## Volume per atom of YGaFe3Bi (P-6m2) as a function of strain along [1-100] under uniaxial stress

At which strain along [1-100] under uniaxial stress does the volume per atom of YGaFe3Bi (P-6m2) come to 17.142 Å³, within 0.020 Å³? Runs with PBEsol in VASP 6.6.1 were made to find out. The set of settings was fixed in advance at -1.5, 0, +1.5 and +3 %, so runs could be made at these values only.

The run at 0 % came first and gave 16.993 Å³. So far the value had been too low. It is known that stretching a crystal usually gives it more volume. On that basis +1.5 % was chosen next, and it gave 17.129 Å³. That met the target of 17.142 Å³ within the tolerance, so the search stopped.